# Finding the right share of Zr replaced by Hf for a chosen formation energy in ZrO2 (Pca2_1)

At which share of Zr replaced by Hf does the formation energy of ZrO2 (Pca2_1) reach -3.732 eV/atom, within 0.010 eV/atom? Calculations with MACE-MPA-0+D3(BJ) in MACE can answer this. Runs were possible at a fixed set of settings only. These were 0, 25, 50, 75 and 100 %.

At 25 %, the calculation gives -3.627 eV/atom. That is too high. One run does not show which way to go, so we try 50 %. It gives -3.679 eV/atom. A straight line through the last two runs hits the target at about 75 %. The nearest available setting is 75 %. It gives -3.733 eV/atom. The value is within the tolerance. No further runs are needed.